## Finding the strain along [0001] under uniaxial stress that gives MnFeNi (P3m1) a chosen volume per atom

At which strain along [0001] under uniaxial stress does the volume per atom of MnFeNi (P3m1) come to 10.13 Å³, within 0.01 Å³? Calculations with PBEsol in GPAW 26.7.0 answer this. Runs are available only at the following settings: -2.25, -1.5, -0.75 and 0 %.

At 0 %, the starting point, the result is 10.27 Å³. At this point the value is too high. We know that stretching a crystal usually gives it more volume. Following that, the next choice is -1.5 %, and the result is 10.17 Å³.

A linear estimate based on the last two runs suggests -2.10 %. Since -2.25 % is the nearest setting available, that is where the next run goes. It gives 10.13 Å³. This is close enough to 10.13 Å³, so no further runs are needed.